We searched among 14 crystals that contain platinum for one with a transverse speed of sound of 1.249 km/s, within 0.080 km/s, calculating the transverse speed of sound with PBE in VASP for one candidate at a time. Earlier calculations provide the volume per atom for each candidate, and these values are collected in the following table.

```
candidate,volume per atom (Å³)
InPt2 (cubic Laves),18.540
TiPt3 (Cu3Au type),15.365
ScPt (CsCl type),18.068
In2Pt (antifluorite),22.647
CuPtSb (half-Heusler),19.390
Cd2Pt (antifluorite),22.495
Ti4NiPt3Si4 (P-43m),16.441
Al2Pt (antifluorite),17.503
ZnPt3 (Cu3Au type),15.157
CaPt2 (cubic Laves),19.108
Mn2NiPt (I4/mmm),13.914
Ti2NiPtSi2 (Pmc2_1),14.102
Ga2Pt (antifluorite),18.085
NiPtRu2 (P4mm),13.571
```

The choice of candidates was guided by earlier results for crystals that contain platinum, in which a larger volume per atom mostly goes together with a lower transverse speed of sound.

We began with ZnPt3, for which the calculation yields 1.971 km/s.

As the value lies above the target, the search continued with ScPt, which has a larger volume per atom of 18.068 Å³ and gives 1.988 km/s.

Unexpectedly in light of the rule of thumb, ScPt brings the value further from the target, implying that more than the volume per atom is involved. We then continued the search. As the value lies above the target, the search continued with CaPt2, which has a larger volume per atom of 19.108 Å³ and gives 2.172 km/s.

The value for CaPt2 departs further from the target, against the expected trend, so the volume per atom evidently does not determine the outcome on its own. We nevertheless continued the search. As the value lies above the target, the search continued with Cd2Pt, which has a larger volume per atom of 22.495 Å³ and gives 1.201 km/s.

The crystal thus meets the target of 1.249 km/s within the tolerance and is the one the search was aimed at.